**Matching a required volume per atom of Fe2Ni3Pt3 (Pmm2) through the biaxial strain in the (001) plane**

For Fe2Ni3Pt3 (Pmm2), the biaxial strain in the (001) plane was varied to bring the volume per atom to 12.474 Å³, within 0.010 Å³. Each run was an EAM calculation in LAMMPS 22 Jul 2025. The only settings at which runs could be carried out were 0, +0.8, +1.6 and +2.4 %.

I started at +1.6 %, which gave 12.377 Å³. At this point the value was too low. From physics, stretching a crystal usually gives it more volume. Following this, +2.4 % was run next and gave 12.476 Å³. This met the target of 12.474 Å³ within the tolerance, so the search was complete. By interpolating between the runs, I estimated that exactly 12.474 Å³ would be reached at about +2.384 %.